At what pressure does the band gap of KNaZn2F6 (Fm-3m) come to 3.61 eV, within 0.01 eV? Calculations with WC in FLEUR MaX-R8.1 answer this. Before these calculations, all structures were relaxed with PBE. The available settings are limited to 0, 3, 6, 9 and 12 GPa.

Our first try is at 6 GPa, which gives 3.54 eV.

Too low so far. To see which way the value moves, we make a second run at 3 GPa, which gives 3.49 eV.

The last two runs, joined by a straight line, put the target at roughly 10.2 GPa. At 9 GPa, the closest setting to that, the result is 3.58 eV.

Drawing a straight line through the last two results, we expect the target near 11.0 GPa. We take the closest available setting, 12 GPa, and get 3.61 eV.

The result is close enough to the target, so we are done after four runs.